**Finding the strain along a shortest lattice vector under uniaxial stress that gives WMoTe4 (single layer) the wanted mean nearest-neighbour distance**

This section looks for the strain along a shortest lattice vector under uniaxial stress that brings the mean nearest-neighbour distance of WMoTe4 (single layer) to 2.7301 Å within 0.0009 Å. Each run is a PET-OMat-S calculation in UPET. The available settings are 0, +1.5, +3 and +6 %. Nothing in between can be computed.

Starting at 0 %, we obtain 2.7364 Å. The first run used the setting at one end of the range, and its result was already too high. That leaves only the settings on one side, so the next run uses +3 %, which gives 2.7283 Å. The runs at 0 % and +3 % bracket the target. We go to +1.5 %, between them, and get 2.7326 Å. Between +1.5 % and +3 % there is no further setting to try, and neither of them lands within the tolerance of the target. Of the two, +3 % comes closest with 2.7283 Å. If we draw a straight line between the results, 2.7301 Å is reached at about +2.4 %.